Crystals of space group Pnma that contain oxygen: selection by volume per atom

Goal: a volume per atom of 23.4 Å³, within 0.4 Å³, among 15 crystals of space group Pnma that contain oxygen. Method PET-OMat-S, program UPET, one crystal per run.

Mean atomic mass is available for every candidate:

```
candidate  mean atomic mass (u)
BiBrO                     101.6
SrHfO3                     62.8
AlPO4                      20.3
GdScO3                     50.0
NaMnAsO4                   31.0
PbHBrO                     76.0
InPO4                      35.0
GaPO4                      27.4
YScO3                      36.4
CdCO3                      34.5
SrHgO2                     80.1
PbCO3                      53.4
YCrO3                      37.8
MgSiO3                     20.1
La2TiO5                    50.7
```

For crystals of space group Pnma that contain oxygen, earlier results give a trend: where the mean atomic mass is higher, the volume per atom is mostly larger. The choice of candidates follows this. Start with YCrO3: 11.4 Å³. This is too low, so the next candidate has a higher mean atomic mass: BiBrO, with 101.6 u. It gives 23.2 Å³. This is the crystal sought. Search closed.